# Controlling the band gap of AlN (wurtzite) through the biaxial strain in the (10-10) plane

We searched for the biaxial strain in the (10-10) plane that brought the band gap of AlN (wurtzite) to 3.8 eV, within 0.1 eV, using PBE calculations performed with FLEUR. The geometries used here were taken from earlier relaxations with PBEsol. The grid of settings comprised 0, +1, +2 and +3 % only.

At 0 %, the initial calculation yielded 4.2 eV. The starting run was made at the end of the available range, and its value was too high. Only settings on one side were left, and +2 % was tried next. It gave 4.0 eV. Since the previous step was in the correct direction but too small, a run at +3 %, further along, was carried out. It yielded 3.8 eV. The value was within the tolerance, and the search was complete after three runs.